Which of 14 crystals of three elements has a minimum direct gap of 1.409 eV, within 0.100 eV? The minimum direct gap is calculated with AM05 in VASP, one candidate at a time.

The table lists the mean nearest-neighbour distance of each candidate from earlier calculations.

```
candidate                  mean nearest-neighbour distance (Å)
CaTiO3 (cubic perovskite)                                2.085
GaInP2 (P-4m2)                                           2.420
ZnGeP2 (I-42d)                                           2.344
ZnGa2S4 (I-4)                                            2.292
CsSnI3 (cubic perovskite)                                3.371
LaScO3 (cubic perovskite)                                2.183
SnPbO3 (cubic perovskite)                                2.205
Y3GaN4 (P-43m)                                           2.113
AlCuO2 (R-3m)                                            1.870
AlAgS2 (I-42d)                                           2.329
NaInO2 (R-3m)                                            2.272
Zr3HfO8 (P-4m2)                                          2.068
SrSiO3 (cubic perovskite)                                1.981
Ge2CO6 (C222)                                            1.552
```

We rely on a trend seen in crystals of three elements. There, the minimum direct gap is mostly smaller when the mean nearest-neighbour distance is larger. The trend applies only to crystals of three elements.

1. The search begins with NaInO2. The result is 2.129 eV.
2. Since the result is too high, the next choice is GaInP2, with a larger mean nearest-neighbour distance of 2.420 Å. The calculation gives 0.969 eV.
3. A linear estimate from the last two results points to a mean nearest-neighbour distance of about 2.364 Å. The closest candidate left is ZnGeP2, with 2.344 Å. Its result is 1.347 eV.

Its result lies within the tolerance of the target value, 1.409 eV. This crystal is the one sought.